**Locating the pressure at which InAgMo2O8 (I-4) reached the desired change in volume per atom**

Calculations with CHGNet 0.3.0 in the chgnet package were made to find at which pressure the change in volume per atom of InAgMo2O8 (I-4) would come to -11.3 %, with a tolerance of 0.6 %. Only the settings 5, 10, 15 and 20 GPa were open to calculation.

At 5 GPa, the first calculation yielded -6.0 %. The first run used the extreme setting at one end of the available range, and its value was already too high. Only settings on one side of it could therefore bring the value down, and the next run used 10 GPa, which gave -10.2 %.

The change had been in the right direction but too small. A run further on, at 20 GPa, gave -15.6 %. With the target between the values at 10 GPa and 20 GPa, the search continued at 15 GPa, in between, where it gave -13.0 %. The search ended without success. Between the neighbouring settings 10 GPa and 15 GPa the result crossed the target of -11.3 %, but both values lay outside the tolerance. The nearer of the two was 10 GPa, at -10.2 %, and a straight line between them gave about 12.0 GPa for the target.

The entries in the table below follow the sequence in which the calculations were performed.

| pressure (GPa) | change in volume (%) |
|---|---|
| 5 | -6.0 |
| 10 | -10.2 |
| 20 | -15.6 |
| 15 | -13.0 |